## Determination of the biaxial strain in the (0001) plane at which ScAl3O6 (P-3m1) attains a specified minimum direct gap

This entry documents a search for the biaxial strain in the (0001) plane at which ScAl3O6 (P-3m1) attains a minimum direct gap of 6.058 eV (tolerance 0.020 eV), using HSE06 in VASP. Before the present calculations, each structure was relaxed with PBEsol. Results exist for the settings -3, -2, -1 and 0 % only. Intermediate settings were not computed.

The search begins at -2 %, where the result is 6.333 eV. The value is too high, and a single point does not indicate the direction of change. A second run at 0 % gives 6.059 eV. This is within the tolerance, and the search ends here.